To find the strain along [0001] under uniaxial stress at which BN (P6_3/mmc) attains a volume per atom of 8.45 Å³, within 0.01 Å³, we performed a series of LDA calculations with GPAW. Since runs are possible only at -2.4, -1.6, -0.8 and 0 %, the answer is restricted to these values.

Starting at 0 %, we obtain 8.66 Å³. It is known that stretching a crystal usually gives it more volume. As the current result was too high, this pointed to -0.8 % as the next setting, and the run there gave 8.59 Å³. The straight line defined by the last two results crosses the target at approximately -2.40 %, so the next run was made at -2.4 %, the nearest available setting. It yields 8.45 Å³. This is close enough to the target of 8.45 Å³ to fall within the tolerance, which ended the search.